At which strain along [001] under uniaxial stress does the uniaxial stress of BaZrO3 (cubic perovskite) come to −4.2 GPa, within 0.6 GPa? I answered this with calculations using optB88-vdW in CP2K 2026.2. Only -2, -1, +1 and +2 % can be used as settings.

At +1 %, the first calculation yields 2.6 GPa. At this point the result was too high. It is known that more stretching needs more tensile stress, so the next run used −2 % and gave −6.0 GPa. A straight line through the last two runs reaches the target at about −1.4 %. The nearest available setting is −1 %, which gives −2.8 GPa. The search ends without a setting inside the tolerance. Settings −2 % and −1 % are neighbours and bracket the target of −4.2 GPa, yet both miss it. I report −1 % as the closest, giving −2.8 GPa, and a linear interpolation between −2 % and −1 % places the target at roughly −1.4 %.